At which share of Si replaced by Ge does the volume per atom of Si (P6_3/mmc) come to 22.737 Å³, within 0.100 Å³? Calculations with PET-OMAD-S in UPET are used to answer this. Calculations are available only at the following settings: 0, 25, 50, 75 and 100 %.

Starting at 75 %, the calculation returns 21.954 Å³. The result falls short of the target. To establish the direction, a second run is made at 25 %. It gives 20.590 Å³. Since the result moved away from the target, the next setting, 100 %, lies on the other side. It gives 22.769 Å³. The deviation from the target is within the tolerance. The search therefore ends.